### Searching crystals that contain indium for a target volume per atom

This part records a search among 12 crystals that contain indium for a volume per atom of 12.470 Å³, within 0.900 Å³. Each candidate was calculated on its own with WC in GPAW 26.7.0. For all candidates the mean atomic mass was known beforehand, as listed here.

\begin{tabular}{lr}
\hline
candidate & mean atomic mass (u) \\
\hline
AlInAs2 (P4/mmm) & 72.9 \\
ScGa2InO6 (P-6m2) & 39.5 \\
InAuSn2 (P-6m2) & 137.3 \\
AlIn2Sb3 (P3m1) & 103.7 \\
Al2InSb3 (P3m1) & 89.0 \\
InSiCN (P3m1) & 42.2 \\
Ga5InN6 (P2/m) & 45.6 \\
InCuSn (half-Heusler) & 99.0 \\
InBi (zinc blende) & 161.9 \\
In2AgAuS4 (I-4) & 82.8 \\
Al2InSi3C3N3 (P31m) & 27.6 \\
Na3In (Fm-3m) & 45.9 \\
\hline
\end{tabular}

The choice of candidates follows earlier results for crystals that contain indium: there, those whose mean atomic mass is higher mostly have a volume per atom that is larger as well.

I started with InAuSn2, whose volume per atom came out as 25.413 Å³. Since the result was too high, the next candidate needed a lower mean atomic mass. I chose In2AgAuS4, with 82.8 u, and got 23.819 Å³. Too high. I picked Al2InSi3C3N3 next, with a lower mean atomic mass of 27.6 u, and obtained 11.105 Å³. Following a straight line through the last two results leads to a mean atomic mass of about 33.5 u. I ran ScGa2InO6, the nearest remaining candidate at 39.5 u, and obtained 11.470 Å³. From a linear estimate through the last two results, the target lies near a mean atomic mass of 72.1 u. The closest remaining candidate is AlInAs2, at 72.9 u. It gave 20.578 Å³. A linear estimate from the last two results points to a mean atomic mass of about 43.2 u. Among those left, InSiCN with 42.2 u comes closest, and its result was 12.543 Å³. With this result within the tolerance, the search is over after six runs, and this is the crystal I was after.